This memo sets out a search for the biaxial strain in the (001) plane giving Li6AsClO5 (F-43m) a volume per atom of 12.205 Å³ within 0.010 Å³, using SevenNet-l3i5 calculations in SevenNet. For this study, calculations are possible at 0, +0.75, +1.5 and +2.25 % and at no other setting.

At +0.75 % the result is 12.015 Å³. The result stands too low, and stretching a crystal usually gives it more volume. On that basis +2.25 % is chosen next and gives 12.206 Å³. This is within tolerance of the target, so the search ends after two runs.